The question was at which biaxial strain in the (001) plane the volume per atom of AlNiPtAs (Pmn2_1) reaches 15.334 Å³, to within 0.010 Å³. I've tried to answer it with PBE calculations in CP2K. The calculations can only be run at -0.75, 0, +0.75 and +1.5 %.

The first run, at 0 %, gave 15.266 Å³. Because stretching a crystal usually gives it more volume, a value that is too low tells you which side of the range to search. I therefore went to +1.5 % and got 15.399 Å³. Fitting a straight line to the last two runs points to about +0.77 %. The run at +0.75 %, as close to that as the settings allow, gave 15.335 Å³. That falls within the tolerance, so no further runs were needed.